Searching crystals that contain gallium for a wanted volume per atom

I am searching 11 crystals that contain gallium for a volume per atom of 26.84 Å³, within 0.50 Å³, calculating one candidate at a time with PBE+U in VASP 6.6.1. Known beforehand for all candidates: the mean atomic mass, as follows.

```json
[
  {"candidate": "Ga4Ni3O6F6 (I-43m)", "mean atomic mass (u)": 35.0},
  {"candidate": "Gd3LuMn2Ga6 (C2/m)", "mean atomic mass (u)": 97.9},
  {"candidate": "Li4Mn3GaO8 (C2)", "mean atomic mass (u)": 24.4},
  {"candidate": "Eu3Dy5Ga3Co (P6_3mc)", "mean atomic mass (u)": 128.0},
  {"candidate": "Gd2Ga5Cu3 (Ibam)", "mean atomic mass (u)": 85.4},
  {"candidate": "EuGaSn (Cmcm)", "mean atomic mass (u)": 113.5},
  {"candidate": "GaTl2FeF7 (Imma)", "mean atomic mass (u)": 60.7},
  {"candidate": "Sr4GdGa9 (R-3m)", "mean atomic mass (u)": 81.1},
  {"candidate": "RbMnGaO4 (Imm2)", "mean atomic mass (u)": 39.2},
  {"candidate": "Eu3Ga2Fe6 (Im-3m)", "mean atomic mass (u)": 84.6},
  {"candidate": "CsGaNiF6 (Imma)", "mean atomic mass (u)": 41.7}
]
```

I go by a trend among crystals that contain gallium: a higher mean atomic mass usually comes with a larger volume per atom.

The first candidate is Eu3Ga2Fe6, and its volume per atom comes out as 17.44 Å³. The result is below the target, so I picked Eu3Dy5Ga3Co, with a higher mean atomic mass of 128.0 u. Result: 26.87 Å³. This is within tolerance, so the search ends here after two runs.